## Finding a target Young's modulus among crystals that contain tungsten

Which of 9 crystals that contain tungsten has a Young's modulus of 108.5 GPa, within 10.0 GPa? The Young's modulus was calculated with PET-OMAD-S in UPET 0.3.1, one candidate at a time.

The table lists the formation energy of the candidates, as obtained in earlier calculations.

```
candidate,formation energy (eV/atom)
PtWSi (Pnma),-0.328
TaAl6W (C2/m),-0.224
KW3 (Fm-3m),1.709
HfTaWC3 (I4mm),-0.515
WMo2Si5Ge (Cm),-0.480
W2Si3C5 (I-4m2),0.172
Ta2WN3 (P-6),-0.969
HfWSi (Ima2),-0.485
Mg3ZnW4N8 (C2/m),-0.926
```

Within crystals that contain tungsten, the formation energy and the Young's modulus have mostly moved in opposite directions in earlier results: a higher formation energy, a lower Young's modulus. That helps decide where to look.

1. First in line is HfWSi. Its Young's modulus is 239.1 GPa.
2. Since the value is too high, the next candidate should have a higher formation energy. That is W2Si3C5, at 0.172 eV/atom, and it yields 144.8 GPa.
3. The result lies above the target. We therefore moved to a higher formation energy and tried KW3 (1.709 eV/atom), which gives 104.2 GPa.

That settles it. This crystal is the one looked for, after three runs in total.